## Finding the right pressure for a chosen density in TlPbI2Br (Pmmm)

The task is to find the pressure at which TlPbI2Br (Pmmm) has a density of 6.309 g/cm³, within 0.030 g/cm³, using PBEsol calculations in VASP. Not every setting is open to calculation. Runs can be carried out at 0, 0.5, 1, 1.5 and 2 GPa only.

To begin with, a calculation at 0 GPa yields 6.080 g/cm³. It is well established that pressure raises the density. Given that the current value is too low, 0.5 GPa is the natural next choice, and it yields 6.245 g/cm³. The direction was right but the distance was not, so 1.5 GPa comes next, with a result of 6.531 g/cm³. The target lies between the results at 0.5 GPa and 1.5 GPa, so the next run is at 1 GPa, between the two. It gives 6.394 g/cm³. Here the search comes up empty. Results for the neighbouring settings 0.5 GPa and 1 GPa enclose the target of 6.309 g/cm³, but both miss the tolerance. Closest is 0.5 GPa, at 6.245 g/cm³, and a straight line between the two results meets the target near 0.71 GPa.